The task is to locate the share of As replaced by P for which the formation energy of In2CdSnAs4 (I-42m) equals -0.288 eV/atom, with a tolerance of 0.001 eV/atom. All runs use r2SCAN in VASP. Because the runs were restricted to 0, 25, 50, 75 and 100 %, intermediate settings are not considered here.

The search begins at 0 %, where the result is -0.298 eV/atom. Because the opening run at the extreme end of the range already produced a value below the target, the search could move in one direction only. At 25 % the result was -0.288 eV/atom. This lies within the tolerance, and the search ends.